Target: a minimum direct gap of 3.38 eV for MgZnO2 (P3m1), within 0.01 eV. Variable: shear strain between [1-100] and [11-20]. Method: HSE06@PBE in GPAW 26.7.0. Structures: relaxed with PBE prior to these calculations. Runs are available only at 0, +1.5, +3 and +4.5 %.

The first run, at 0 %, gives 3.47 eV. Run one sat at the edge of the available settings and came out too high. With one side left to search, +1.5 % is next. Result: 3.44 eV.

By a linear estimate the target lies at about +4.5 %. The next run is at the nearest available setting, +4.5 %: 3.38 eV. This is within tolerance. The search ends.

The following table lists each of the runs above in the order in which they were carried out.

| strain (%) | minimum direct gap (eV) |
|---|---|
| 0 | 3.47 |
| 1.5 | 3.44 |
| 4.5 | 3.38 |